### A search over biaxial strain in the (001) plane for the wanted minimum direct gap of ZnInSiN3 (Cc)

Which biaxial strain in the (001) plane brings the minimum direct gap of ZnInSiN3 (Cc) to 2.35 eV? We accept anything within 0.01 eV. To find out, we run r2SCAN in VASP 6.6.1. There are runs at -1.2, 0, +1.2 and +2.4 %. Those are the only settings we can use.

Start with 0 %. The value comes out at 2.33 eV. Too low. With only one point, the direction is unclear. A second run at −1.2 % gives 2.35 eV. That result falls inside the tolerance. The search ends here, with two runs in total.